# Finding the strain along [010] under uniaxial stress that gives Ge2N2O (Imm2) the wanted density

Which strain along [010] under uniaxial stress gives Ge2N2O (Imm2) a density of 4.651 g/cm³, within 0.009 g/cm³? Calculations with PET-MAD-S 1.6 in UPET settle this. We can run the calculations only at -3, -1.5, 0, +1.5 and +3 %.

Our first run uses 0 % and returns 4.559 g/cm³. So far the result is too low. We know that stretching a crystal usually lowers its density, so the next run uses −3 % and gives 4.655 g/cm³.

This meets the target of 4.651 g/cm³ within the tolerance, which ends the search after two runs. To hit 4.651 g/cm³ exactly, interpolation between the runs points to about −2.87 %.